This part of the report searches for the share of W replaced by Mo that gives WO2 (P6_3/mmc) a lattice parameter c of 10.0174 Å, within 0.0030 Å, based on calculations with PBE+D3(BJ) in VASP. Only the settings 0, 25, 50, 75 and 100 % were available for the runs.

Starting at 0 %, the calculation returns 10.0368 Å. Run one used an end setting and came out too high. That leaves settings on one side only. Next is 25 %, which gives 10.0183 Å. This is close enough to the target of 10.0174 Å, so the search ended after two runs.